Using PBEsol in VASP 6.6.1, the refractive index is calculated for one candidate after another, in order to find which of 13 crystals that contain oxygen reaches 1.78 within 0.03.

The table below lists the band gap of each candidate, as obtained in earlier calculations.

\begin{tabular}{lrr}
\hline
candidate & structure & band gap (eV) \\
\hline
LiNbO2 & P6\_3/mmc & 1.66 \\
TiGeO4 & P2\_1/c & 1.45 \\
CsAlMo2O8 & P-3m1 & 3.95 \\
CaPbO3 & R-3 & 1.53 \\
TiCO4 & P6\_3mc & 3.53 \\
K2CdSe2O6 & R-3m & 3.79 \\
VInO4 & Cmcm & 3.09 \\
Hf3SnO8 & P-43m & 3.92 \\
SrZrO3 & P4mm & 3.33 \\
HfTiSn2O6 & I4mm & 1.43 \\
CsAgO & Cmcm & 1.43 \\
ScGaBi2O6 & R-3 & 2.64 \\
ScTaO4 & Pc & 2.94 \\
\hline
\end{tabular}

Among crystals that contain oxygen, the refractive index has in earlier results mostly fallen as the band gap rises, and the search is guided accordingly. For CsAgO, the first candidate, the calculation gives 1.94. To lower the result, the search moves to a larger band gap: CaPbO3, with 1.53 eV, gives 2.22. The rule of thumb fails for CaPbO3, whose result moved away from the target. The band gap is thus not decisive on its own, and further candidates are calculated. As the value exceeds the target, the next candidate should have a larger band gap. This is ScGaBi2O6, at 2.64 eV, which gives 2.52. Against the rule of thumb, the result for ScGaBi2O6 lies further from the target. Evidently the band gap does not account for everything, and the search goes on. As the value exceeds the target, the next candidate should have a larger band gap. This is CsAlMo2O8, at 3.95 eV, which gives 1.72. A straight line through the last two results puts the target at a band gap of about 3.85 eV. Of the crystals left, K2CdSe2O6 comes nearest, with 3.79 eV. It gives 1.80. This crystal is therefore the one sought, and the search ends.